This entry records a search for the share of Si replaced by Ge at which WSi2 (I4/mmm) attains a bulk modulus of 210.29 GPa to within 2.00 GPa, using HSE06 in the unnamed code. Calculations for this entry are available only at 0, 25, 50, 75 and 100 %.

A first calculation at 100 % returns 200.41 GPa. The opening run sat at the end of the available range and fell short of the target. Only one direction is left to try, so 50 % follows, with a result of 219.16 GPa. A linear estimate from the last two results puts the target near 74 %, so the next run is at 75 %, the closest setting available, and gives 209.76 GPa. With this the result falls inside the tolerance, so no further runs are needed.

The table that follows lists each of these runs in turn, in the order they were made.

| share replaced (%) | bulk modulus (GPa) |
|---|---|
| 100 | 200.41 |
| 50 | 219.16 |
| 75 | 209.76 |